Sought: one of 12 crystals that contain molybdenum with a formation energy of 0.1750 eV/atom, within 0.0400 eV/atom. Candidates are calculated one at a time with PBE in VASP. For all candidates the mean atomic mass is known and listed below.

\begin{tabular}{lrr}
\hline
candidate & structure & mean atomic mass (u) \\
\hline
WMoSe6 & P4/mmm & 94.2 \\
VMoSe5 & I4mm & 77.4 \\
Ti2Co3Mo3 & Amm2 & 70.0 \\
HfMoH2O6 & R-3 & 37.2 \\
TiAlWMo & F-43m & 88.7 \\
FeCo3Pt3Mo & P-4m2 & 114.2 \\
CoMo8Si2Sb4 & I-42m & 91.3 \\
Ni3Mo2Si & P6\_3/mmc & 66.0 \\
Co6WMo & P-6m2 & 79.2 \\
AlCuWMo & F-43m & 92.6 \\
AgMo & Cmmm & 101.9 \\
HfCo2MoSi2 & Pmc2\_1 & 74.7 \\
\hline
\end{tabular}

Among crystals that contain molybdenum, those with a higher mean atomic mass have mostly had a higher formation energy in earlier results, and the search uses this. First candidate: HfCo2MoSi2. Its formation energy comes out as −0.7034 eV/atom. The value lies below the target, so AgMo is chosen for its higher mean atomic mass, 101.9 u. It yields 0.5034 eV/atom. Following a linear estimate, the target should lie at a mean atomic mass of about 94.5 u. No remaining crystal is closer to this than WMoSe6, at 94.2 u. Its result is 0.1738 eV/atom. This meets the target within the tolerance, so the search ends here with this crystal.